This entry searches 12 crystals of space group Cmcm for a formation energy of -0.575 eV/atom, allowing a deviation of 0.100 eV/atom. Each candidate is calculated separately with PBE+U in VASP.

Each candidate is listed below with its mean atomic mass, a quantity already known:

```
candidate    mean atomic mass (u)
CrCo2SbO6                      39
Mg2FeOF4                       25
Eu3GaCo3                      100
K2MnO3                         30
MnFeCuO4                       34
Eu2AlIr4Si4                   110
Zr2MnO5                        40
La3Ni2O7                       54
LaGdHg4Rh2                    163
GdFe6Ge6                       71
SrEu2In4Sn                    121
MnNiCuO4                       34
```

Within crystals of space group Cmcm, earlier calculations show that a higher formation energy mostly accompanies a higher mean atomic mass. Candidates are chosen with this in mind.

LaGdHg4Rh2 is calculated first and gives -0.387 eV/atom. Being too high, this result points to a crystal with a lower mean atomic mass. The choice falls on Eu2AlIr4Si4 (110 u), which yields -0.833 eV/atom. Since the value is too low, SrEu2In4Sn is calculated next, its mean atomic mass (121 u) being higher. The result is -0.515 eV/atom. This crystal therefore meets the requirement, and the search ends.